### Finding the pressure that gives AlCuPtRh (F-43m) the wanted mean nearest-neighbour distance

For AlCuPtRh (F-43m), I'm looking for the pressure that gives a mean nearest-neighbour distance of 2.588 Å ± 0.002 Å, using PBEsol in VASP. Calculations were possible at 0, 3, 6 and 9 GPa, and at no other settings.

Starting point 0 GPa, result 2.610 Å. The value so far is too high. Since pressure usually brings the atoms closer together, the next run goes to 6 GPa, which gives 2.587 Å. Close enough to the target of 2.588 Å. Done after two runs. If one wanted exactly 2.588 Å, interpolation points to about 5.74 GPa.